At which pressure does Cs2NaYCl6 (Fm-3m) have a volume per atom of 29.67 Å³, to within 0.09 Å³? Calculations with r2SCAN in VASP are used to answer this. The available settings are 0, 0.5, 1 and 1.5 GPa, and runs at settings in between are not possible.

The search begins at 0 GPa, which gives 30.84 Å³. So far the result is too high. It is known that pressure lowers the volume per atom. Following this, the search moves to 1 GPa and obtains 29.64 Å³. With this result inside the tolerance, no further runs are needed.